The transverse speed of sound of crystals that contain sulfur and the search for a specified value

Calculations with PET-OMAD-S, performed in UPET for one candidate at a time, are used to find which of 10 crystals that contain sulfur has a transverse speed of sound of 2.58 km/s to within 0.06 km/s.

Values of the volume per atom from earlier calculations are listed below for all candidates.

\begin{tabular}{lrr}
\hline
candidate & structure & volume per atom (Å³) \\
\hline
Ba3SrS4 & Pm-3m & 30.724 \\
Mg3PbS4 & Pm-3m & 19.960 \\
Cd2HgS3 & Imm2 & 24.916 \\
GaInS3 & R32 & 19.957 \\
ScAgTeS & Pmm2 & 22.201 \\
CuBS2 & I-42d & 13.753 \\
Zr2Hf2Si4Se3S & I4mm & 17.436 \\
Mg3CdHgSe4S & Pm & 26.313 \\
ZnCd4Se2S3 & Imm2 & 24.742 \\
AlGaSeS2 & Cm & 19.755 \\
\hline
\end{tabular}

In earlier results for crystals that contain sulfur, the crystals with a larger volume per atom mostly have a lower transverse speed of sound. The search makes use of this.

The first calculation, for Cd2HgS3, gives 1.66 km/s. This is too low, so a crystal with a smaller volume per atom is taken next. The choice is Zr2Hf2Si4Se3S, with a volume per atom of 17.436 Å³, and it gives 3.22 km/s. The last two results, joined by a straight line, point to a volume per atom of about 20.505 Å³. Calculation for the nearest remaining candidate, Mg3PbS4 with 19.960 Å³, returns 3.10 km/s. Since the result is too high, the search moves to a larger volume per atom. The candidate ZnCd4Se2S3, whose volume per atom is 24.742 Å³, gives 1.90 km/s. Drawing a straight line through the two most recent results, one expects the target at a volume per atom of roughly 22.032 Å³. Among those left, ScAgTeS (22.201 Å³) is nearest, and its result is 2.29 km/s. The screening stops here without a result. Taken together, the computed values and the selection rule indicate a volume per atom between 19.960 Å³ and 22.201 Å³ for the wanted crystal, and none of the candidates still untried lies in that range. The value closest to the target of 2.58 km/s was 2.29 km/s, obtained for ScAgTeS.